At which thickness of a film with (10-10) faces does the band gap of GaSb (wurtzite) reach 1.21 eV, within 0.04 eV? Calculations with PBEsol in VASP 6.6.1 answer this. These calculations start from structures already relaxed with r2SCAN. The settings available for runs are 3.8, 7.6, 11.4 and 15.2 Å, and no others.

At 15.2 Å, the first run yields 0.39 eV.

The first run at an extreme setting gave a value that was too low. This leaves settings on one side only. We therefore try 11.4 Å. The result is 0.40 eV.

The last step went the right way but not far enough. The next run goes further, to 3.8 Å. It gives 1.19 eV.

This falls within the tolerance of the target value, 1.21 eV. The search ends after three runs.